Which of 15 crystals that contain phosphorus has a minimum direct gap of 3.468 eV, within 0.100 eV? The minimum direct gap is calculated for one candidate at a time with revPBE in Quantum ESPRESSO. A separate relaxation with PBEsol supplied the crystal structures. The following table gives the known mean atomic mass of each candidate.

| candidate | mean atomic mass (u) |
|---|---|
| AlGaIn2P4 (Cm) | 56.3 |
| B6PN5 (R3) | 13.8 |
| Zn2PI (R3m) | 72.2 |
| AlIn2P3 (Imm2) | 58.3 |
| In2AsP (R3m) | 83.9 |
| PbPTe3 (P2_1/c) | 124.2 |
| BaPS3 (P2_1/c) | 52.9 |
| B2PN (R3m) | 16.7 |
| Ga3P2N (Imm2) | 47.5 |
| BaPTe3 (P2_1/c) | 110.2 |
| BP (zinc blende) | 20.9 |
| GaP (wurtzite) | 50.3 |
| Sn2P2O7 (P2_1/c) | 37.4 |
| ZnSnAsP (I2_12_12_1) | 72.5 |
| Al2GaAs2P (P3m1) | 50.8 |

Among crystals that contain phosphorus, a higher mean atomic mass has in earlier results mostly gone together with a smaller minimum direct gap. The search draws on this tendency.

The search starts with In2AsP. The result is 0.179 eV. Too low a result points to a crystal with a lower mean atomic mass. The choice is B6PN5, with 13.8 u. It yields 4.037 eV. By a linear estimate from the last two results, the target corresponds to a mean atomic mass near 24.1 u. The closest remaining candidate is BP (20.9 u), which yields 3.431 eV. This meets the target of 3.468 eV within the tolerance. The crystal sought has been found after three runs.